Calculations with SevenNet-0+D3(BJ) in SevenNet 0.13.0 are used to find the biaxial strain in the (0001) plane that brings the volume per atom of Mo2Se3S (P3m1) to 19.532 Å³, within 0.040 Å³. Calculations can be done at -1.5, -0.75, 0, +0.75 and +1.5 % and at no other setting.

The first value, obtained at 0 %, is 19.380 Å³.

It is known that stretching a crystal usually gives it more volume. With the current value too low, the search continues at +1.5 %, which yields 19.745 Å³.

The last two runs, joined by a straight line, point to about +0.62 %. At +0.75 %, the nearest setting available, the result is 19.559 Å³.

This is within the tolerance, and the search ends.